We have 10 crystals of space group I-4m2 that contain arsenic and want one with a lattice parameter c of 18.0557 Å, give or take 0.0600 Å. Each candidate gets its own PW91 calculation in GPAW. The mean atomic mass of every candidate is already known, as the table below lists.

\begin{tabular}{lr}
\hline
candidate & mean atomic mass (u) \\
\hline
In3As2P & 88 \\
Al2InSb2As & 81 \\
Al3As2P & 44 \\
In3SbAs2 & 103 \\
Al3As2N & 41 \\
Ga3As2P & 65 \\
Al2GaSb2As & 74 \\
Ga3SbAs2 & 80 \\
Al3SbAs2 & 59 \\
AlIn2As3 & 80 \\
\hline
\end{tabular}

Among crystals of space group I-4m2 that contain arsenic, a higher mean atomic mass mostly goes with a larger lattice parameter c, according to earlier results. The search uses this to pick its next candidate.

The first candidate is In3As2P, and its lattice parameter c comes out at 18.2439 Å. Too high. We turn to Al2InSb2As, whose mean atomic mass is lower at 81 u, and obtain 18.5093 Å. Al2InSb2As goes the wrong way, which shows that the mean atomic mass alone does not decide the outcome. We carry on. Since the value lies above the target, we choose Al2GaSb2As for its lower mean atomic mass, 74 u. Its result is 18.0620 Å. With that, the search finds its crystal and ends.